Search for the biaxial strain in the (100) plane that brings the band gap of Sb2O5 (P2_1/c) to 1.931 eV, within 0.010 eV. The values are calculated with HSE06 in VASP. The geometries come from an earlier relaxation with r2SCAN. Only the following settings are available: -1.6, -0.8, 0, +0.8 and +1.6 %.

The search begins at +1.6 %, with a result of 1.731 eV. A value that is too low at an end setting leaves one direction open. The search takes that direction. 0 % gives 1.903 eV. Not far enough yet. Continuing in the same direction, the run at -0.8 % gives 1.978 eV. The target of 1.931 eV sits between two neighbouring settings, -0.8 % and 0 %. Neither result is within the tolerance. The best available choice is 0 %, which gives 1.903 eV. A linear estimate places the target at about -0.30 %.